This search goes through 13 films with (010) faces that contain silicon one at a time, calculating the surface energy with PBEsol in GPAW 26.7.0, until one reaches 2.15 J/m² within 0.07 J/m².

Values of mean nearest-neighbour distance already calculated for the candidates:

| candidate | crystal structure | film | mean nearest-neighbour distance (Å) |
|---|---|---|---|
| TaWSi4(010) | Cmmm | 16.0 Å | 2.581 |
| TiSi2(010) | Fddd | 10.2 Å | 2.508 |
| Zr3Ru2WSi3(010) | Amm2 | 5.9 Å | 2.545 |
| SiGeC(010) | Imm2 | 6.8 Å | 2.003 |
| FeSiGe(010) | Ima2 | 5.7 Å | 2.292 |
| TiSiN2O(010) | Cc | 11.6 Å | 1.705 |
| SiGeN2O(010) | Cc | 11.3 Å | 1.698 |
| Si3Ge3PbC(010) | Cm | 11.5 Å | 2.171 |
| TiPdSi2(010) | Pmc2_1 | 9.5 Å | 2.418 |
| MnCoSi(010) | Pnma | 5.4 Å | 2.301 |
| HfSi(010) | Pnma | 3.8 Å | 2.568 |
| Si2Ge3Pb(010) | Imm2 | 12.2 Å | 2.470 |
| Si3GeC2(010) | Cc | 10.1 Å | 1.951 |

As a guide: in earlier results for films with (010) faces that contain silicon, a larger mean nearest-neighbour distance usually came with a higher surface energy.

First up is Si2Ge3Pb(010), which gives 1.05 J/m².

That is too low, so a crystal with a larger mean nearest-neighbour distance is next: TaWSi4(010), whose mean nearest-neighbour distance is 2.581 Å. It gives 2.48 J/m².

On a straight line through the last two results, the target would lie at a mean nearest-neighbour distance of roughly 2.555 Å. Among the remaining candidates Zr3Ru2WSi3(010) comes closest, with 2.545 Å. It gives 2.75 J/m².

With Zr3Ru2WSi3(010) the value moved away from the target rather than towards it, which shows that mean nearest-neighbour distance is not the whole story. The search continues. As the result is above the target, the next candidate should have a smaller mean nearest-neighbour distance. TiSi2(010), at 2.508 Å, comes out at 2.19 J/m².

That is the one. Four runs in all.